## Exercise: screening films that contain titanium for a target electron affinity

Our target is an electron affinity of 2.86 eV, with a tolerance of 0.09 eV. The candidates are 10 films that contain titanium. We compute their electron affinities one by one with HSE06 in VASP. The crystal structures were relaxed beforehand with r2SCAN. Earlier calculations give the band gap of each candidate. The table below lists these values.

| candidate | crystal structure | film | band gap (eV) |
|---|---|---|---|
| HfTiSe4(010) | P2_1/m | 7.7 Å | 1.58 |
| TiO2(010) | Pbca | 13.8 Å | 3.84 |
| Li2TiF6(001) | P4_2/mnm | 18.1 Å | 6.70 |
| ThTi2O6(010) | C2/m | 7.6 Å | 4.75 |
| ZrTiO4(001) | C2/m | 7.2 Å | 4.48 |
| TiSnS4(110) | Imma | 5.0 Å | 1.83 |
| HfTiS4(010) | Cmmm | 12.6 Å | 0.56 |
| HfTiO4(010) | P2_12_12 | 7.6 Å | 4.16 |
| Sr2ZrTiO6(100) | I4/m | 5.6 Å | 5.06 |
| TiGeO4(100) | I-4m2 | 5.6 Å | 3.85 |

Earlier results give us a guide for films that contain titanium. In them, the band gap and the electron affinity mostly move in opposite directions. So a larger band gap points to a smaller electron affinity.

First we take HfTiS4(010). Its electron affinity is 5.98 eV.

That value is too high. A larger band gap should help, so we try ThTi2O6(010) (4.75 eV). The result is 2.66 eV.

A straight line through the last two results puts the target at a band gap of about 4.50 eV. Of the remaining crystals, ZrTiO4(001) comes nearest, with 4.48 eV. It gives 2.73 eV.

That value is too low. A smaller band gap should help, so we try HfTiO4(010) (4.16 eV). The result is 3.35 eV.

Step one is to fix the range. By the search rule and the results so far, the band gap of the wanted crystal lies between 4.16 eV and 4.48 eV. Step two is to compare the untried candidates with this range. No candidate falls within it. The closest result stays with ZrTiO4(001), at 2.73 eV.